Runs with RPBE in GPAW determine at which biaxial strain in its plane the minimum direct gap of GeS (single layer) equals 2.20 eV, within 0.01 eV. All calculations use structures relaxed beforehand with PBE. For this question, the workflow performs runs at -0.75, 0, +0.75 and +1.5 % and at no intermediate setting.

A first run at 0 % returns 2.08 eV.

This is too low, and one run does not show which way to move, so the second run goes to −0.75 %. It gives 2.02 eV.

From a linear estimate on the last two points, the target lies at about +1.50 %. The run at the nearest setting, +1.5 %, gives 2.20 eV.

The target of 2.20 eV is met within the tolerance, so no further run is needed.